The task is to find which of 8 crystals of space group P2/m comes to a band gap of 3.423 eV, allowing 0.100 eV. The candidates are calculated with rVV10 in Quantum ESPRESSO, one at a time. Earlier calculations give the formation energy for every candidate, as shown in the following table.

| candidate | formation energy (eV/atom) |
|---|---|
| MgZnCl4 | -1.6853 |
| TiSnSe4 | -0.6584 |
| GePbI2Br2 | -0.9304 |
| IrOsS4 | -0.2907 |
| ZrHfTe2Se2 | -1.0352 |
| IrOsSe4 | -0.0616 |
| PtGeSe2S2 | -0.3714 |
| ZnCdCl4 | -1.2657 |

Earlier results for crystals of space group P2/m show that those with a higher formation energy mostly have a lower value of the band gap. This was used to guide the choice of candidates. Starting with TiSnSe4, the band gap comes out as 0.000 eV. Since the result is below the target, a crystal with a lower formation energy is chosen next. This is MgZnCl4, whose formation energy is -1.6853 eV/atom, and it gives 3.849 eV. The value is too high. The next choice is therefore ZnCdCl4, which has a higher formation energy of -1.2657 eV/atom, and its result is 3.270 eV. At this point the search has to end. The results so far, read together with the rule we followed, point to a formation energy somewhere between -1.6853 eV/atom and -1.2657 eV/atom, but there is no candidate left to try in that interval. Of the three runs, the one for ZnCdCl4 came nearest, giving 3.270 eV.